Search over pressure for a target maximum zone-centre phonon frequency without LO shift in Cs2LiSbI6 (Fm-3m)

Below, the pressure is varied for Cs2LiSbI6 (Fm-3m) until its maximum zone-centre phonon frequency without LO shift lies within 7 cm⁻¹ of 247 cm⁻¹. The calculations were done in the unnamed code with PBEsol. Calculations are available only at the following settings: 0, 1.5, 3 and 6 GPa.

The search begins with a run at 0 GPa. The result is 200 cm⁻¹.

The first run was made at an extreme setting, and the result was below the target. Only one side of the range is left to try. With 3 GPa the value is 286 cm⁻¹.

A linear estimate from the last two runs puts the target near 1.6 GPa. We use the closest available setting, 1.5 GPa, and get 247 cm⁻¹.

Since this is within the tolerance, the search is complete.